Crystals that contain aluminium screened by effective electron mass

Calculations with r2SCAN in VASP are used to find which of 12 crystals that contain aluminium has an effective electron mass of 0.579 mₑ. Candidates are taken one by one, and a deviation of up to 0.020 mₑ is accepted. The table below gives the band gap of every candidate, taken from earlier calculations.

```
candidate       structure  band gap (eV)
Al4SbAsP2              Pm            0.9
AlCdPS                R3m            2.3
HfAl2PbO6             R32            2.8
AlInB2N4             P3m1            1.3
Al2BiAs             P-4m2            0.6
YAlF6              P4/mmm            7.3
AlInO3               Imma            2.5
Na2AlGaF8            Amm2            6.7
Al2SbAs            Pmn2_1            1.1
Al4SbP3             P-43m            0.9
Al2GaInS6              R3            2.2
Al5In3Sb3As2P3         Pm            0.5
```

Previous results for crystals that contain aluminium suggest a link: a larger band gap mostly comes with a larger effective electron mass. The choice of candidates follows this. For a start, HfAl2PbO6 is taken. Its effective electron mass is 0.903 mₑ. Since the value is too high, Al5In3Sb3As2P3 is chosen next for its smaller band gap, 0.5 eV. It gives 0.132 mₑ. The last two results, on a straight line, point to a band gap of about 1.8 eV. Among those left, Al2GaInS6 is closest with 2.2 eV. Its result is 0.195 mₑ. The value lies below the target, so the next candidate needs a larger band gap. AlInO3, with 2.5 eV, gives 0.308 mₑ. No match was found. Judging by the results so far and the rule behind the search, the band gap of the wanted crystal should lie between 2.5 eV and 2.8 eV. No candidate left to try has a band gap in that interval. The closest was AlInO3, at 0.308 mₑ.